Suppose we need the mean nearest-neighbour distance of AlInBi2 (R3m) to be 2.7966 Å, within 0.0010 Å. We find the biaxial strain in the (0001) plane that achieves this by calculating with PBEsol in VASP 6.6.1 at one setting after another. The calculations can only be run at the following settings: -0.8, 0, +0.8 and +1.6 %.

The first run, at 0 %, gives 2.7890 Å. The result so far is too low. Since stretching a crystal usually moves its atoms apart, the next setting should lie on the side that corrects this, so we ran +0.8 %, which gave 2.7959 Å. This meets the target within the tolerance, and the search stops here. All together, two runs were made.